Search over biaxial strain in the (0001) plane for a target band gap of AlB5N6 (P-62m)

A search was made for the biaxial strain in the (0001) plane that brought the band gap of AlB5N6 (P-62m) to 2.951 eV, within 0.020 eV, using calculations with LDA in VASP. Before these calculations, the structures were relaxed with PBE+D3(BJ). Only the settings 0, +1.5, +3 and +4.5 % were accessible to the calculations.

Starting at 0 %, the calculation gave a value of 3.198 eV. Because the opening run sat at an extreme of the range and its result exceeded the target, the search continued from the one side left open. Setting +1.5 % was tried next and yielded 3.079 eV. A linear estimate from the last two runs placed the target near +3.1 %. The run was made at the closest available setting, +3 %, and gave 2.960 eV. This met the target of 2.951 eV within the tolerance, and no further runs were made.